**Exercise: adjusting the biaxial strain in the (001) plane to set the mean nearest-neighbour distance of W3MoO12 (I4mm)**

We look for the biaxial strain in the (001) plane that brings the mean nearest-neighbour distance of W3MoO12 (I4mm) to 1.8533 Å, with a tolerance of 0.0030 Å, using PBEsol calculations in VASP. Calculations are possible at -2.4, -1.2, 0, +1.2 and +2.4 %, but not at any setting in between.

At -2.4 %, the first calculation gives 1.8034 Å. At this stage the value is too low. We know that stretching a crystal usually moves its atoms apart, so we move to 0 % and obtain 1.8260 Å. A straight line through the last two runs reaches the target at about +2.9 %. The nearest available setting is +2.4 %, which gives 1.8543 Å. This is within the tolerance, so the search stops here.